**The strain along [110] under uniaxial stress at which TiN (rock salt) reaches a given transverse strain**

The question here is what strain along [110] under uniaxial stress brings the transverse strain of TiN (rock salt) to 0.23 %, within 0.02 %. Runs with PBE in GPAW 26.7.0 are used to find it. The settings covered by the runs are -1, -0.5, +0.5 and +1 %. No other settings can be checked with this data.

The first setting tried is +1 %, and the result is -0.24 %.
We know that a crystal that is stretched in one direction usually shrinks across it. With the value so far too low, the next run is placed at -0.5 %. It gives 0.12 %.
Drawing a straight line through the last two results puts the target near -0.96 %. The closest setting that can be used is -1 %, and it gives 0.24 %.
This is within the tolerance, and the search ends after three runs.